Searching crystals of space group P4mm that contain molybdenum for a chosen shear modulus

The task is to find which of 14 crystals of space group P4mm that contain molybdenum has a shear modulus of 109.91 GPa, within 4.00 GPa. We shall calculate the shear modulus with PBEsol in the unnamed plane-wave code, taking one candidate after another.

Before we begin, it helps to look at the formation energy of each candidate, known from earlier calculations.

| candidate | formation energy (eV/atom) |
|---|---|
| WMoSi2Ge2 | -0.309 |
| TiTaAlMo | -0.278 |
| HfTi2MoN4 | -1.479 |
| CoCu2Mo | 0.143 |
| TaWMo2N2 | -0.569 |
| PtRhMo2 | -0.172 |
| TiTaMo2 | -0.091 |
| TiMoGe2 | -0.363 |
| TaW2Mo | -0.113 |
| CuRuMo2 | 0.222 |
| TiMoCN | -0.807 |
| AlRhRuMo | -0.469 |
| AlNiRuMo | -0.306 |
| Mo2Si3Ge | -0.501 |

A helpful pattern from earlier results on crystals of space group P4mm that contain molybdenum is that a higher formation energy usually comes with a lower shear modulus. We follow it when choosing.

The first candidate is WMoSi2Ge2. Its shear modulus comes out as 169.39 GPa. That is too high, so we pick a crystal with a higher formation energy: CuRuMo2, whose formation energy is 0.222 eV/atom. It gives 63.06 GPa. A linear estimate from the last two results suggests a formation energy of about -0.012 eV/atom. Among those left, TiTaMo2 is nearest at -0.091 eV/atom. Its result is 79.46 GPa. Since the value is too low, we look for a lower formation energy. TiTaAlMo has -0.278 eV/atom, and its result is 78.85 GPa. For TiTaAlMo, the result moved away from the target, not towards it. The formation energy clearly does not tell the whole story, so the search goes on. Since the value is too low, we look for a lower formation energy. AlNiRuMo has -0.306 eV/atom, and its result is 109.75 GPa. That is close enough to the target of 109.91 GPa, so the search ends with this crystal.